The pressure at which the Fermi velocity of Pt2Si (I4/mmm) reaches 10.478 ×10⁵ m/s, within 0.005 ×10⁵ m/s, is sought by calculations with PBEsol in VASP. Calculations can be carried out at 0, 1.5, 3 and 6 GPa and at no other settings.

The initial calculation is performed at 0 GPa and yields 10.523 ×10⁵ m/s. The first run was made at one end of the available settings, and its value was too high. Only settings on one side remain, so 3 GPa was run next. It gave 10.478 ×10⁵ m/s. The target of 10.478 ×10⁵ m/s is thereby met within the tolerance. No further runs are needed.